The aim here is to find the share of Br replaced by Cl at which CrBrO (single layer) attains a mean nearest-neighbour distance of 2.101 Å, to within 0.002 Å. The answer comes from calculations with PBEsol, run in the unnamed code. Calculations are available only at the following settings: 0, 25, 50, 75 and 100 %.

An initial run is made at 75 %, and it gives 2.090 Å. Because the value is below the target and its trend is not yet known, the next run is placed at 25 %. It gives 2.114 Å. The two latest results, joined by a straight line, suggest about 52 %. At 50 %, the closest available value, the calculation gives 2.102 Å. That is close enough to the target of 2.101 Å, so the search stops after three runs.

The table below lists every run described above, in the order in which the runs were carried out.

| share replaced (%) | mean nearest-neighbour distance (Å) |
|---|---|
| 75 | 2.090 |
| 25 | 2.114 |
| 50 | 2.102 |